## Which biaxial strain in the (010) plane gives WMo3N2 (C2/m) the volume per atom we want?

The task is to find the biaxial strain in the (010) plane at which WMo3N2 (C2/m) has a volume per atom of 11.996 Å³, within 0.030 Å³. I use r2SCAN in VASP for the calculations. Runs are available at -2, -1, 0, +1 and +2 % and at no other setting.

The first calculation is at 0 %. It gives 12.146 Å³. The value so far is too high. Since stretching a crystal usually gives it more volume, I know which side to search on, and I try -2 % next. It gives 11.824 Å³. I fit a straight line to the last two runs and read off about -0.9 %. The run at -1 %, the nearest available setting, gives 11.980 Å³. Close enough: the search finishes here, after three runs in total.

All runs from this section appear in the table below, in the same order as I made them.

| strain (%) | volume per atom (Å³) |
|---|---|
| 0 | 12.146 |
| -2 | 11.824 |
| -1 | 11.980 |